Among 8 crystals of space group Amm2, one with a band gap of 1.04 eV, within 0.10 eV, is sought. Candidates are calculated one at a time with rev-vdW-DF2 in CP2K. The table lists the mean nearest-neighbour distance of each candidate, as obtained in earlier calculations.

```
candidate,mean nearest-neighbour distance (Å)
AlBN2,1.56
HfRh3Ir3As4,2.48
HgSbI2N,2.40
Al3GaSb4,2.70
Zr2Ru3MoSi3,2.53
Ta2MoCN2,2.07
AlB2N3,1.52
GaIn3Sb4,2.80
```

In earlier results for crystals of space group Amm2, the band gap is mostly smaller where the mean nearest-neighbour distance is larger. Candidates are chosen accordingly. Starting with GaIn3Sb4 gives 0.00 eV. Since the value is too low, the search moves to a smaller mean nearest-neighbour distance: HgSbI2N (2.40 Å), giving 1.27 eV. A linear estimate from the last two results places the target near a mean nearest-neighbour distance of 2.47 Å. The closest remaining candidate is HfRh3Ir3As4, at 2.48 Å, giving 0.00 eV. Search ended without a match after three runs. From the results and the search rule, the wanted crystal should have a mean nearest-neighbour distance between 2.40 Å and 2.48 Å, but no untried candidate falls in that range. Closest result: HgSbI2N, at 1.27 eV.